# YBr (P-3m1): adjusting share of Y replaced by La to reach a required lattice parameter a

We seek the share of Y replaced by La for which the calculated lattice parameter a of YBr (P-3m1) equals 3.8174 Å within 0.0030 Å. All runs use rVV10 in the unnamed plane-wave code. The admissible settings are 0, 5.56, 12.5 and 25 %, and no values between them are computed.

At 12.5 %, the starting point, the result is 3.7953 Å. The value is below the target. Since a single point gives no direction, a second run follows at 0 %. It gives 3.7679 Å. The last two results, joined by a straight line, meet the target at about 22.6 %. At 25 %, the available setting closest to this, the result is 3.8185 Å. This is within the tolerance, so the search ends.